The search covers 15 crystals of space group P6_3/mmc that contain oxygen for a density of 7.2 g/cm³ ± 0.2 g/cm³. Each candidate is calculated separately with PBEsol in Quantum ESPRESSO 7.5.

Mean atomic mass is already known for each candidate:

| candidate | mean atomic mass (u) |
|---|---|
| NaNbO2 | 37 |
| InAgO2 | 64 |
| AgBiO2 | 87 |
| YCuO2 | 46 |
| Ba3ZrRu2O9 | 57 |
| SnO2 | 50 |
| MnSbO3 | 45 |
| TlCuO2 | 75 |
| NaNiO2 | 28 |
| InAuO2 | 86 |
| NiO | 37 |
| BaCO3 | 39 |
| AlInO3 | 38 |
| ScBiO3 | 60 |
| GaAuO2 | 75 |

Earlier results for crystals of space group P6_3/mmc that contain oxygen mostly pair a higher mean atomic mass with a higher density. The next candidate is chosen on that basis.

First run: GaAuO2, giving 10.4 g/cm³. The value is too high. MnSbO3, whose mean atomic mass is lower at 45 u, gives 5.8 g/cm³. From a straight line through the last two points, the target lies at a mean atomic mass of roughly 54 u. Ba3ZrRu2O9, with 57 u, comes closest and gives 6.9 g/cm³. Linear estimate: mean atomic mass near 60 u. The nearest remaining candidate, ScBiO3 at 60 u, gives 6.7 g/cm³. For ScBiO3, the result departs from the target despite its mean atomic mass. The search goes on. To raise the value, InAgO2 (mean atomic mass 64 u, so higher) is tried: 7.2 g/cm³. Search complete: InAgO2, with 7.2 g/cm³, after five runs.